This section describes a search among 9 crystals that contain tin for a bulk modulus of 129.6 GPa, with a tolerance of 4.0 GPa. Calculations are performed with PET-OMat-S in UPET, one candidate at a time.

The following table lists the mean nearest-neighbour distance of every candidate, as known from earlier calculations.

| candidate | mean nearest-neighbour distance (Å) |
|---|---|
| Cu2Ag7Sn3 (P3m1) | 2.8399 |
| NbSnPbC (P3m1) | 2.3210 |
| Ni5AuSn6 (R-3) | 2.5776 |
| Si3Ge2SnC2 (Cmm2) | 2.0995 |
| Ti2Fe4SnC (R-3m) | 2.1599 |
| Fe2SiSn (P-6m2) | 2.4379 |
| Mg2SnO4 (Pbam) | 2.0556 |
| CdAg2SnSe4 (Aem2) | 2.6032 |
| SiSnC8 (P1) | 1.6453 |

Earlier results for crystals that contain tin show that those with a larger mean nearest-neighbour distance mostly have a lower bulk modulus. This is used to guide the choice of candidates. A first calculation is made for SiSnC8, yielding 253.0 GPa. The last result exceeds the target. A candidate with a larger mean nearest-neighbour distance is therefore calculated: NbSnPbC (2.3210 Å), which yields 58.8 GPa. From the last two results, a linear estimate points to a mean nearest-neighbour distance of roughly 2.0747 Å. Among those left, Mg2SnO4 is closest with 2.0556 Å. It returns 128.2 GPa. The search ends here, since this crystal reaches the target of 129.6 GPa within the tolerance after three runs.